At which biaxial strain in the (0001) plane does the volume per atom of Ga2SbP (R3m) reach 24.47 Å³, within 0.06 Å³? Calculations with PET-MAD-S 1.6 in UPET answer this. Runs can only be done at -3, -2, -1 and 0 %. Nothing in between is available.

The search begins at -2 %, with a result of 23.70 Å³.

We know that stretching a crystal usually gives it more volume. With the value so far too low, the next setting to try is 0 %. It gives 24.43 Å³.

That is close enough to the target of 24.47 Å³, so the search stops here after two runs.